Using LAMMPS with rigid-ion Morse, we searched for the strain along [010] under uniaxial stress that brought the volume per atom of ZrTiO4 (Cm) to 13.82 Å³, within a tolerance of 0.01 Å³. Only the settings -1.6, -0.8, 0, +0.8 and +1.6 % were available for the calculations.

A first calculation was performed at 0 % and yielded 13.72 Å³.

The next step followed from the fact that stretching a crystal usually gives it more volume. Given that the value so far was too low, +0.8 % was evaluated and produced 13.77 Å³.

A linear estimate based on the last two runs gave about +1.60 %, and the next calculation was made at the nearest setting, +1.6 %. It gave 13.83 Å³.

The target of 13.82 Å³ was thus met within the tolerance, and no further runs were made.